For PtSe2 (CdI2 type), the biaxial strain in the (0001) plane is varied until the volume per atom comes within 0.010 Å³ of 19.682 Å³. All runs use PBE+D3(BJ) in VASP. No setting other than -3, -2, -1 and 0 % is open for a run.

The first run, at 0 %, gives 19.794 Å³. So far the result is too high. Since stretching a crystal usually gives it more volume, the search moves to -2 %. The value there is 19.582 Å³. By a straight line through the last two results, the target lies at about -1.1 %. -1 % is the nearest setting that can be used. It gives 19.682 Å³. This is within the tolerance of the target. The search ends.